Calculations with PBE+D3(BJ) in the unnamed code were run to find the biaxial strain in the (001) plane that brought the mean nearest-neighbour distance of SnO (P4/nmm) to 2.256 Å within 0.001 Å. Only the settings 0, +0.5, +1 and +1.5 % were available for runs.

At 0 %, the initial run yielded 2.241 Å. The last result was too low. The next setting, +0.5 %, was chosen on the side indicated by the fact that stretching a crystal usually moves its atoms apart. It gave 2.246 Å. The last two runs, joined by a straight line, indicated about +1.50 %. At +1.5 %, the closest available, the result was 2.256 Å. This satisfied the target value, 2.256 Å, within the tolerance. The search was stopped after three runs.

All runs from the steps above were collected in the table below, earliest first.

```
strain (%)	mean nearest-neighbour distance (Å)
0	2.241
0.5	2.246
1.5	2.256
```